## Searching among crystals of three elements for a given volume per atom

Here we search 13 crystals of three elements for a volume per atom of 18.23 Å³, allowing 0.60 Å³ either way. Every calculation is an AM05+U run in VASP 6.6.1, made for one candidate before moving on.

The mean atomic mass of each candidate is already known and is given in the table below.

| candidate | mean atomic mass (u) |
|---|---|
| CaTiO3 (cubic perovskite) | 27.19 |
| Hg5Te3Se2 (I-4m2) | 154.37 |
| ZnGeO3 (Amm2) | 37.20 |
| MgMnSe2 (P-4m2) | 59.30 |
| ScNiSb (half-Heusler) | 75.14 |
| Zn2CdSe3 (P3m1) | 80.01 |
| Co3InN (Pm-3m) | 61.13 |
| BaSr3O4 (Pm-3m) | 58.02 |
| ZnSnO3 (Amm2) | 46.42 |
| SrTiO3 (I4/mcm) | 36.70 |
| Ni2AsBr (P-4m2) | 68.05 |
| Y3InN (Pm-3m) | 79.11 |
| Sr3CaO4 (Pm-3m) | 45.87 |

Among crystals of three elements, a higher mean atomic mass has mostly gone with a larger volume per atom in earlier results, and this guides which candidate to try. We begin with Y3InN, and its volume per atom is found to be 21.61 Å³. Since the value is too high, we choose Co3InN, with a lower mean atomic mass of 61.13 u, and obtain 10.82 Å³. Drawing a straight line through the two most recent results, we expect the target near a mean atomic mass of 73.48 u. The closest remaining candidate is ScNiSb, at 75.14 u, which yields 17.82 Å³. This crystal is therefore the one we wanted, found after three runs.